**Finding the biaxial strain in the (0001) plane that gave Ni (hcp) a set density of states near the Fermi level**

Goal: a density of states near the Fermi level of 2.07 states/eV per atom (within 0.01 states/eV per atom) for Ni (hcp), to be reached by adjusting the biaxial strain in the (0001) plane. All runs used PBEsol in VASP. We could run the calculations at -1.5, 0, +1.5 and +3 %, and at no other settings.

Run 1 was made at +3 % and gave 2.10 states/eV per atom.
The first run had used a setting at one end of the range, and its result was too high. Only settings on one side were left, so 0 % came next. It gave 1.99 states/eV per atom.
A linear estimate placed the target at about +2.2 %. The run was made at +1.5 % instead, as the nearest possible setting, and gave 2.06 states/eV per atom.
That met the target within the tolerance. The search was closed after three runs.

The table below records every run, in the order in which it was carried out.

| strain (%) | DOS within 0.2 eV of the Fermi level (states/eV per atom) |
|---|---|
| 3 | 2.10 |
| 0 | 1.99 |
| 1.5 | 2.06 |